**Searching crystals that contain zinc for a wanted formation energy**

Question: which of these 11 crystals that contain zinc reaches a formation energy of -1.8793 eV/atom, within 0.0800 eV/atom? We answer it with LDA in SIESTA, one candidate per run.

The table below shows the volume per atom for each candidate. These values come from earlier calculations.

| candidate | volume per atom (Å³) |
|---|---|
| Mg2Zn5CdO8 (Cm) | 11.932 |
| ZnCdO2 (P-4m2) | 13.387 |
| ZnGa2Se4 (I-4) | 22.814 |
| MgZn2CdO4 (R3m) | 12.417 |
| Zn6TeS5 (P31m) | 20.263 |
| Zn2Si (antifluorite) | 15.834 |
| Mg3ZnO4 (C2/c) | 9.197 |
| ZnGeSe (P3m1) | 19.080 |
| ZnNi2O4 (spinel) | 9.406 |
| ZnSnAsP (R3m) | 23.370 |
| Zn6TeSe5 (R3) | 23.125 |

Which candidate comes next? For crystals that contain zinc, earlier results help. A larger volume per atom there mostly means a higher formation energy.

The first candidate is ZnGeSe. The calculation gives -0.0143 eV/atom.

The result is too high, so we go to a smaller volume per atom. The next candidate is Mg3ZnO4 (volume per atom 9.197 Å³). We get -2.8135 eV/atom.

A straight line through the last two results reaches the target at a volume per atom of about 12.495 Å³. The nearest remaining candidate is MgZn2CdO4, with 12.417 Å³. We get -1.8975 eV/atom.

The search ends here, after three runs. This is the crystal we looked for.